# A search over the biaxial strain in the (001) plane for a given mean nearest-neighbour distance of Hf6CoNi3Si6 (Cm)

The exercise asked at which biaxial strain in the (001) plane the mean nearest-neighbour distance of Hf6CoNi3Si6 (Cm) reached 2.4252 Å, within 0.0010 Å. Calculations with PBEsol in VASP 6.6.1 were used to answer it. Only -1.5, -0.75, 0, +0.75 and +1.5 % were open to calculation, so the answer had to be chosen from among these values.

The search started with a run at +1.5 %, which gave 2.4449 Å.

At this stage the value was too high. It is known that stretching a crystal usually moves its atoms apart. The search therefore continued with 0 %, and the result was 2.4286 Å.

That step moved in the right direction but fell short, so we went on to -0.75 % and obtained 2.4214 Å.

The settings -0.75 % and 0 % were neighbours, and the target of 2.4252 Å lay between their results. Neither result fell within the tolerance, so the search ended without a match. The closer of the two was 0 %, with 2.4286 Å. A straight line between the two results reached the target at about -0.35 %.